One candidate at a time, calculations with PBEsol in Quantum ESPRESSO determine the maximum zone-centre phonon frequency without LO shift until one of 13 crystals of three elements gives 363 cm⁻¹ within 10 cm⁻¹.

Earlier calculations give the bulk modulus of each candidate, as the following table lists.

```
candidate  structure  bulk modulus (GPa)
Hf2SeN2         Immm              134.10
Si4SnC5          I-4              202.88
TaVN2          P-6m2              350.51
Sc2InN3        P-3m1              201.85
Ca2SO         P4/mmm               75.80
LiInO         P4/mmm               77.55
NiPdSi2       Pmn2_1              176.50
Sc3GaO         Pm-3m              114.93
Cd2TeSe         P3m1               45.72
CaMgO2          R-3m              131.93
Cd2HgF6        P-3m1              105.91
LaYO3          P-6m2              106.51
KCu4S3        P4/mmm               54.73
```

For crystals of three elements, earlier results link a higher bulk modulus to a higher maximum zone-centre phonon frequency without LO shift in most cases. The choice of the next candidate follows this trend. A calculation for Sc2InN3, the first candidate, gives a maximum zone-centre phonon frequency without LO shift of 617 cm⁻¹. Too high. A candidate with a lower bulk modulus follows, namely LiInO at 77.55 GPa, and yields 367 cm⁻¹. The search ends here, after two runs, with this crystal as the answer.